At which biaxial strain in the (0001) plane does the volume per atom of ZrHf2SeS5 (P3m1) come to 22.57 Å³, within 0.05 Å³? Calculations with r2SCAN+D3(BJ) in VASP 6.6.1 answer the question. A run is possible at -1.5, -0.75, 0, +0.75 and +1.5 %, and at no setting in between or beyond.

Starting at 0 %, the calculation gives 22.82 Å³. The value so far is too high. Since stretching a crystal usually gives it more volume, the search moves to -0.75 %, which gives 22.55 Å³. The result is close enough to the target, and no further run is needed. Interpolating the results, we estimate that exactly 22.57 Å³ occurs at about -0.694 %.